### Setting the lattice parameter c of Sc2BeP2S (P-6m2) by pressure

The goal is the pressure at which Sc2BeP2S (P-6m2) has a lattice parameter c of 9.887 Å, to within 0.005 Å. Each run uses r2SCAN in GPAW 26.7.0. Calculations can be done for 0, 1.5, 3 and 6 GPa and for no other setting.

The first run, at 0 GPa, gives 9.915 Å. So far the result is too high. We know that pressure usually shortens the lattice parameters. That points to 1.5 GPa, which gives 9.886 Å. This is within the tolerance. The search ends. Between the runs, interpolation gives about 1.45 GPa for exactly 9.887 Å.